We search 8 crystals of space group Im-3m for a Debye temperature of 516 K, within 10 K, calculating one candidate at a time with PBE in SIESTA. Each candidate has already had its mean nearest-neighbour distance calculated, and these earlier results are summarised below.

```
candidate,mean nearest-neighbour distance (Å)
Mg3ScAg4,2.9242
Al4RhRu3,2.6033
Cs4I3Br,3.9054
Cs4IBr3,3.7908
Cs4I3Cl,3.8801
MgSc3Ag4,2.9581
Al4RhIr3,2.6124
Cs4ICl3,3.6935
```

For crystals of space group Im-3m, earlier results indicate that the mean nearest-neighbour distance and the Debye temperature mostly move in opposite directions, with a larger mean nearest-neighbour distance going with a lower Debye temperature. We let this guide the search.

We start with Cs4ICl3 and obtain a Debye temperature of 145 K. The value is too low. A smaller mean nearest-neighbour distance should help, so we take Al4RhRu3, whose mean nearest-neighbour distance is 2.6033 Å, and obtain 511 K. This crystal satisfies the target of 516 K, which ends the search.